Finding a suitable formation energy among crystals of space group I4mm

I wanted to find out which of 11 crystals of space group I4mm had a formation energy of -0.5739 eV/atom, within 0.1000 eV/atom. The candidates were calculated one at a time with r2SCAN in VASP 6.6.1.

The following table gives the mean nearest-neighbour distance of the candidates, which had been calculated earlier.

```
candidate       mean nearest-neighbour distance (Å)
Ni6SbTe2                                      2.526
SrMnInO4                                      2.032
Ni6SbSe2                                      2.397
Hg2ICl                                        2.561
Sr3ZrHfO7                                     2.191
Ni6SbS2                                       2.278
BaSr3Nb2Al2O12                                2.094
FeCoNi                                        2.462
HfMoO5                                        1.856
LaRhSi3                                       2.538
Nb3RuCN2                                      2.151
```

Earlier results for crystals of space group I4mm showed that those with a larger mean nearest-neighbour distance mostly had a higher formation energy, and this was used to guide the choice of candidates. The first calculation was for LaRhSi3, and the result was -0.8666 eV/atom. Since the result was below the target, I moved to a larger mean nearest-neighbour distance and took Hg2ICl (2.561 Å). This gave -0.5426 eV/atom. This identified the crystal that had been sought, so no more candidates were checked.